## Crystals of four elements: screening by bulk modulus

The aim is to find which of 11 crystals of four elements has a bulk modulus of 133 GPa, within 4 GPa. The bulk modulus is calculated for one candidate at a time with PBE in VASP. The table below lists the formation energy of each candidate as obtained in earlier calculations.

| candidate | formation energy (eV/atom) |
|---|---|
| NaLi2TlTe3 (P4/mmm) | -0.50 |
| GaIn3Bi2As2 (P-4m2) | -0.09 |
| K2TaBiO6 (Fm-3m) | -1.87 |
| NaLaPI (P4/mmm) | -1.24 |
| AlAgSeS (I2_12_12_1) | -0.69 |
| Cd4Hg2Se5S (P3m1) | -0.48 |
| AlGaInP3 (P3m1) | -0.39 |
| Al6Sb3AsP2 (P31m) | -0.30 |
| Sr2ScNbO6 (P4/mmm) | -3.09 |
| Sr2HfSnO6 (P4/m) | -2.81 |
| Al3Ga2Sb2As3 (Cm) | -0.29 |

Among crystals of four elements, earlier calculations indicate that those with a higher formation energy generally have a lower bulk modulus, and the selection was made on this basis. Starting with NaLaPI, the calculated value is 41 GPa. The value falls short of the target. The next candidate therefore has a lower formation energy: Sr2ScNbO6, at -3.09 eV/atom, which gives 148 GPa. A straight line through the last two results puts the target at a formation energy of about -2.83 eV/atom. Of the remaining candidates, Sr2HfSnO6 comes nearest, with -2.81 eV/atom, and gives 148 GPa. To lower the result, a candidate with a higher formation energy is selected: K2TaBiO6 (-1.87 eV/atom), giving 133 GPa. This crystal is therefore the one sought.